**Setting the density of MgZn4O5 (Imm2) by share of O replaced by S**

At what share of O replaced by S does the density of MgZn4O5 (Imm2) reach 3.979 g/cm³, within 0.070 g/cm³? Calculations with PBEsol in the unnamed code answer this. Only 0, 40, 60, 80 and 100 % are open to calculation.

At 0 %, the result is 5.154 g/cm³. The result is too high, and the first run sat at the edge of the range. So only one direction is left. Running 60 % gives 4.263 g/cm³.

By a linear estimate, the target lies at about 79 %. The closest available setting is 80 %, and it gives 4.019 g/cm³. Close enough to the target of 3.979 g/cm³. The search ends after three runs.